# CaO (rock salt): choice of pressure for a target mean nearest-neighbour distance

For CaO (rock salt), the pressure is varied until the mean nearest-neighbour distance comes within 0.005 Å of 2.384 Å. All runs use rigid-ion Morse in LAMMPS 22 Jul 2025. Only 0, 5, 10, 15 and 20 GPa can be used as settings.

Starting at 15 GPa gives a value of 2.312 Å. The value so far is too low. It is known that pressure usually brings the atoms closer together. The next setting is therefore 5 GPa. It gives 2.358 Å. A linear estimate from the last two runs puts the target near −0.7 GPa. The run is made at 0 GPa, the closest available setting. The result is 2.387 Å. This is within tolerance. The search ends at 0 GPa, with 2.387 Å, after three runs.